Of 13 crystals of space group C2, the aim was to identify one with a volume per atom of 29.755 Å³, to within 0.700 Å³. The volume per atom was obtained with PET-OMAD-S in UPET 0.3.1, candidate by candidate.

The search made use of the mean atomic mass, known for every candidate, as listed in the following table.

```
candidate	mean atomic mass (u)
Si2Ge3Sn6Pb	99.46
ScTaGe3Pb	108.50
Mg2Cd2HgTeSe4	91.75
Sc3Ga2InN6	39.43
Si6GeSn4C	60.67
HfSi3Ge2N8	37.15
Zn4SiSn3As8	77.82
KCuH2O2	22.78
Zn4SiPb3As8	94.41
W2MoSi4Ge2	80.14
Sb4Te3Se3	110.68
Al2Cu2Se3S	56.25
Zn4SiGe3As8	69.18
```

For crystals of space group C2, a higher mean atomic mass had mostly coincided with a larger volume per atom in earlier results, so candidates were selected with this in mind.

First, Mg2Cd2HgTeSe4 was calculated, with a result of 28.670 Å³. Since the result was too low, the next candidate was chosen with a higher mean atomic mass. This was Zn4SiPb3As8 (94.41 u), which gave 24.983 Å³. With Zn4SiPb3As8, the value moved further from the target, against expectation. This indicated that other factors besides the mean atomic mass played a part, and the search continued. To bring the value up, the search moved to a higher mean atomic mass: Sb4Te3Se3, with 110.68 u, gave 29.176 Å³. This crystal met the target within the tolerance, which concluded the search after three runs.